This section looks for the pressure at which the lattice parameter a of SiC (R3m) comes to 3.044 Å (to within 0.004 Å). The calculations use PET-OMAD-S in UPET. A run may be requested at 0, 5, 10 and 20 GPa, but not at any other setting.

Starting at 5 GPa, we obtain 3.057 Å.

The value so far is too high. Since pressure usually shortens the lattice parameters, the next setting to try is 10 GPa, which gives 3.036 Å. No available setting meets the tolerance. The neighbouring settings 5 GPa and 10 GPa give results on either side of 3.044 Å, and the closest is 10 GPa, at 3.036 Å. Interpolating linearly between them, the target would be reached at roughly 8.1 GPa.